The search asks which of 9 crystals that contain barium has a bulk modulus of 61.69 GPa, within 3.00 GPa. The bulk modulus is calculated with PBEsol in VASP, one candidate at a time.

Earlier calculations give the mean nearest-neighbour distance of each candidate, and these values are listed in the following table.

| candidate | mean nearest-neighbour distance (Å) |
|---|---|
| Ba2NiMoO6 (Fm-3m) | 2.1248 |
| Ba2ZrO4 (I4/mmm) | 2.2518 |
| BaCaF4 (R-3m) | 2.4114 |
| BaZrSeO2 (P4/mmm) | 2.4178 |
| BaSr2Hg3 (P-3m1) | 3.4011 |
| BaSrHfTiO6 (Pmmm) | 2.1562 |
| BaAg2S2 (P-3m1) | 2.7138 |
| BaW2O6 (P-31m) | 2.0507 |
| Ba3ZrPb2O9 (P-3m1) | 2.2814 |

For crystals that contain barium, earlier results show that the mean nearest-neighbour distance and the bulk modulus mostly move in opposite directions, with a larger mean nearest-neighbour distance usually meaning a lower bulk modulus. This pattern guided which candidates were tried. The search starts with Ba2NiMoO6, whose bulk modulus comes out at 147.79 GPa. The result is too high. A crystal with a larger mean nearest-neighbour distance is chosen next, namely BaAg2S2, with 2.7138 Å, and the calculation gives 62.18 GPa. This crystal is therefore the one the search was looking for, found after two runs.